**Screening crystals of space group R3 by formation energy**

Here the goal is a formation energy of -2.11 eV/atom, to within 0.06 eV/atom, among 14 crystals of space group R3. I did the calculations one by one with PBE+U in VASP 6.6.1.

Here are the candidates with their known mean atomic mass:

| candidate | mean atomic mass (u) |
|---|---|
| Gd15Al4Ga | 127 |
| ScNi2SbO6 | 38 |
| Mn3PO4F3 | 29 |
| Mn2NiWO6 | 45 |
| Cr2FeSbO6 | 38 |
| Al3FeB6O15 | 18 |
| NaLuMn6O8 | 41 |
| Na2VSi3O9 | 22 |
| NaGdNi6O8 | 41 |
| Mn3AsO4F3 | 33 |
| Ni2BiSbO6 | 54 |
| V2MnFeO6 | 31 |
| Mn3SbO4F3 | 37 |
| CoNi2SbO6 | 39 |

In earlier results for crystals of space group R3, the ones with a higher mean atomic mass mostly had a higher formation energy, which is what I used here.

The first candidate is Na2VSi3O9, and its formation energy comes out as -2.87 eV/atom. To bring the value up, Ni2BiSbO6 is chosen for its higher mean atomic mass (54 u). Result: -1.58 eV/atom. Since the value is too high, the next choice is Mn3SbO4F3, whose mean atomic mass is lower at 37 u. The result is -2.25 eV/atom. The value is too low, so NaLuMn6O8 is tried next for its higher mean atomic mass of 41 u. It gives -2.10 eV/atom. This crystal is the one I was searching for.